Tuning the density of states near the Fermi level of Fe (bcc) by thickness of a film with (001) faces

For Fe (bcc), the thickness of a film with (001) faces is sought that gives a density of states near the Fermi level of 1.378 states/eV per atom to within 0.020 states/eV per atom. Each setting is evaluated with PBE in FLEUR. Calculations are available only at 5.7, 9.9, 14.2 and 18.5 Å, so the question can be answered only for these settings.

For the first run, at 14.2 Å, the value obtained is 1.107 states/eV per atom.

With the result below the target and no direction yet known, a second run at 9.9 Å is needed. It gives 1.119 states/eV per atom.

The last step moved in the right direction but not far enough. A run further on, at 5.7 Å, gives 1.369 states/eV per atom.

In total three runs were needed, as this result falls within the tolerance.